Finding the biaxial strain in the (001) plane that gives FeAl2O4 (spinel) a set mean nearest-neighbour distance

The task was to find the biaxial strain in the (001) plane that brought the mean nearest-neighbour distance of FeAl2O4 (spinel) to 1.9452 Å, within 0.0007 Å. Calculations were done with PET-OMat-S in UPET. Runs were possible only at 0, +0.75, +1.5 and +2.25 %.

At 0 %, the first result was 1.9497 Å. Because the first run, at an extreme setting, already gave a value that was too high, the search could only move in one direction. +0.75 % came next and gave 1.9453 Å. The value was within the tolerance, which ended the search.